### Identifying a crystal with a target minimum direct gap among crystals that contain zinc

We sought, among 13 crystals that contain zinc, a crystal with a minimum direct gap of 2.398 eV to within 0.100 eV. Candidates were calculated one after another with r2SCAN using VASP 6.6.1. The structures entering these calculations had been optimized with PBE.

Below, each candidate is listed together with its known mean atomic mass.

```
candidate,mean atomic mass (u)
Zn3HgSe2S2 (Pmm2),77.3
Zn2AlCuSe4 (I-42m),67.1
Mg3ZnO4 (Pm-3m),25.3
ZnAg2SnS4 (I-42m),66.0
ZnHgS2 (P3m1),82.5
ZnCdHgTe3 (P3m1),126.9
MgZnO2 (P-6m2),30.4
ZnHgPt2F12 (P-1),55.3
MgZnIn4O8 (F-43m),48.4
ZnPtF6 (R-3),46.8
Zn2BeHg2Te5 (R3m),117.9
Zn2TeSe (R3m),84.3
Ca4ZnO5 (I4/mmm),30.6
```

Earlier results for crystals that contain zinc show that those with a higher mean atomic mass mostly have a smaller minimum direct gap. This trend was used to guide the choice among the candidates. The calculation for Mg3ZnO4, taken first, gives 3.956 eV. The value lies above the target. The next candidate, Zn2AlCuSe4, has a higher mean atomic mass of 67.1 u and gives 1.283 eV. Fitting a straight line to the last two points, the target corresponds to a mean atomic mass near 49.7 u. MgZnIn4O8, at 48.4 u, is the nearest candidate left and yields 2.040 eV. A straight line through the two most recent results meets the target at a mean atomic mass near 39.6 u. The nearest remaining candidate, ZnPtF6 with 46.8 u, gives 2.417 eV. The result lies within the tolerance, and this crystal is therefore the one sought.